# The pressure at which AlB5N6 (P-6m2) reaches a chosen lattice parameter c

The task is to find the pressure at which AlB5N6 (P-6m2) has a lattice parameter c of 18.836 Å, to within 0.050 Å. The lattice parameter c is calculated with LDA in VASP. Only the settings 0, 0.5, 1 and 2 GPa are available for the runs, so the answer has to be one of these.

The first run, at 0 GPa, gives 19.115 Å. The value so far is too high. Since pressure usually shortens the lattice parameters, the next setting to try is 0.5 GPa, which gives 18.836 Å. Since this value lies within the tolerance, no further run is needed.